### Finding a crystal with a wanted band gap among crystals that contain calcium

Among 10 crystals that contain calcium, which reaches a band gap of 6.68 eV to within 0.20 eV? Calculations with VASP at the evGW0@r2SCAN level, one crystal at a time, decide it. Prior to these runs, each structure was relaxed with r2SCAN.

Listed below is the mean atomic mass of each candidate, already known:

| candidate | structure | mean atomic mass (u) |
|---|---|---|
| BaCaTi2O6 | P4/mmm | 36.9 |
| BaCaSn2O6 | P4/mmm | 51.1 |
| CaF2 | fluorite | 26.0 |
| BaCaHf2O6 | P4/mmm | 63.0 |
| CaZnC2O6 | R-3 | 22.5 |
| SrCaZr2O6 | P4/mmm | 40.6 |
| Ca3ZrHfO7 | I4mm | 41.8 |
| Ca2MgSe3 | P-3m1 | 56.9 |
| CaCdC2O6 | R-3 | 27.3 |
| Ca2MgTe3 | P-3m1 | 81.2 |

Following earlier results for crystals that contain calcium, in which a higher mean atomic mass mostly came with a smaller band gap, the choice is made accordingly. The search begins with BaCaSn2O6, at 3.42 eV. Too low. Next is CaF2, with the lower mean atomic mass of 26.0 u, giving 11.25 eV. By a straight line through the last two results, the target lies at a mean atomic mass of about 40.6 u. The closest remaining crystal, SrCaZr2O6 (40.6 u), gives 5.42 eV. The last two results, joined by a straight line, suggest a mean atomic mass of roughly 37.4 u. The remaining candidate nearest to it, BaCaTi2O6 at 36.9 u, yields 3.60 eV. Contrary to the rule of thumb, BaCaTi2O6 moved the result away from the target. The mean atomic mass alone does not decide, and the search continues. Since the value is too low, we pick CaCdC2O6 with its lower mean atomic mass (27.3 u) and obtain 6.59 eV. The target, 6.68 eV, is met within tolerance, so the search ends with this crystal after five runs.